# Required strain along [001] under uniaxial stress for a given band gap of ScAlN2 (Cm)

I need the strain along [001] under uniaxial stress at which ScAlN2 (Cm) has a band gap of 2.289 eV, with a tolerance of 0.050 eV. To find it I ran PBEsol calculations in SIESTA 5.4.2 at several settings. The geometries come from an earlier relaxation with r2SCAN. Runs are available only at -3, -1.5, 0, +1.5 and +3 %.

A first calculation at 0 % yields 2.569 eV. The result lies above the target. To see which way the value moves, I made a second run at −1.5 %. It comes out at 2.276 eV.

This value is acceptable, and I stopped the search. By interpolation, the setting for exactly 2.289 eV is close to −1.43 %.